# Locating the biaxial strain in the (0001) plane at which GaBP2 (P3m1) reaches a target band gap

Using PBEsol in VASP, we look for the biaxial strain in the (0001) plane at which the band gap of GaBP2 (P3m1) equals 0.350 eV to within 0.008 eV. We can run the calculation at -0.5, 0, +0.5 and +1 %, and at no other setting.

We start at 0 % and obtain 0.242 eV. Since the result is too low and the direction is not yet known, a second run follows at +1 %, giving 0.345 eV. This is within the tolerance, so the search ends here.